At which pressure does NbW2Mo (Pm) reach a lattice parameter c of 5.279 Å, within 0.002 Å? We settle this with PBE calculations done in GPAW. Only the settings 0, 2, 4 and 6 GPa are available for runs.

A first run at 0 GPa yields 5.319 Å. Our current value was too high. Physics helps here: pressure usually shortens the lattice parameters. That fixes the side of the next setting, 2 GPa, and the run there gave 5.305 Å. Taking a straight line through the last two runs, we expect the target near 5.7 GPa. The run at 6 GPa, the nearest setting available, gives 5.279 Å. The value is within the tolerance, and we stopped the search at this point, after three runs in total.